## Finding the biaxial strain in the (001) plane that gives Cs4Br3Cl (Cmmm) the wanted density

At which biaxial strain in the (001) plane does the density of Cs4Br3Cl (Cmmm) come to 4.16 g/cm³, within 0.01 g/cm³? Calculations with PBE in Quantum ESPRESSO answer this. For this exercise, the available settings are limited to -1.5, -1, -0.5 and 0 %.

The first run, at 0 %, gives 4.09 g/cm³. So far the result is too low, and it is known that stretching a crystal usually lowers its density. The search therefore continues with −0.5 % and obtains 4.12 g/cm³. The last two runs, joined by a straight line, point to about −1.17 %. At −1 %, the nearest setting available, the result is 4.16 g/cm³. With this, the result is within the tolerance and we stop after three runs.